For WMo (Cmm2), we seek the biaxial strain in the (001) plane that yields a density of 14.525 g/cm³ to within 0.020 g/cm³, by means of EAM calculations in LAMMPS. The settings considered here are limited to 0, +1, +2 and +3 %.

The search begins at 0 %, where the value is 14.691 g/cm³.

The result to date is too high. It is established that stretching a crystal usually lowers its density, so the search continues with +1 %, for which a value of 14.523 g/cm³ is obtained.

Agreement with 14.525 g/cm³ is thus achieved within the tolerance, concluding the search after two runs.